### Matching a wanted minimum direct gap within a set of films with (100) faces

This search looks among 8 films with (100) faces for one with a minimum direct gap of 1.67 eV, within 0.08 eV. Candidates are calculated one by one with PBEsol in VASP 6.6.1.

The mean nearest-neighbour distance of every candidate is known from earlier calculations. We list them below.

| candidate | crystal structure | film | mean nearest-neighbour distance (Å) |
|---|---|---|---|
| GaIn2As2N(100) | Imm2 | 3.8 Å | 2.1290 |
| Ga3In3As5N(100) | – | 12 Å, N at the surface | 2.3132 |
| SnSiO4(100) | I-4 | 5.3 Å | 1.7072 |
| MgCdF4(100) | Cmmm | 3.5 Å | 2.0766 |
| Al3In2As5(100) | Imm2 | 6.2 Å | 2.4893 |
| AgAuTe(100) | Cmcm | 6.6 Å | 2.6666 |
| AlGa4Sb5(100) | Imm2 | 4.3 Å | 2.6075 |
| AlGa2SbAs2(100) | Imm2 | 4.1 Å | 2.4429 |

We choose candidates using a trend in earlier results for films with (100) faces. In these, the minimum direct gap is mostly smaller when the mean nearest-neighbour distance is larger.

1. AlGa4Sb5(100) is the first candidate. It gives 1.20 eV.
2. This is under the target. Next is AlGa2SbAs2(100), with a smaller mean nearest-neighbour distance of 2.4429 Å. The result is 0.98 eV.
3. For AlGa2SbAs2(100), the value moved away from the target. The rule of thumb fails here, and the mean nearest-neighbour distance alone does not decide the result. The search continues. Since the value is too low, we move to a smaller mean nearest-neighbour distance. The candidate is GaIn2As2N(100) (2.1290 Å), which gives 1.62 eV.

The result is close enough to the target of 1.67 eV. This crystal is the answer, found after three runs.